Search over biaxial strain in the (001) plane for a target density in SiO2 (C2)

This report covers a search for the biaxial strain in the (001) plane that gives SiO2 (C2) a density of 1.914 g/cm³ within 0.004 g/cm³, based on PBEsol calculations in Quantum ESPRESSO. Runs can only be made at the following settings: -2, -1, 0, +1 and +2 %.

Run 1 at 0 %: 1.934 g/cm³. Status: the value is too high. It is known that stretching a crystal usually lowers its density. Setting +2 % lies on the side this indicates, and its result is 1.897 g/cm³. Fitting a straight line to the last two results puts the target near +1.1 %. A run at +1 %, the nearest available setting, yields 1.916 g/cm³. The search ends here, since the result is close enough to the target. Total: three runs.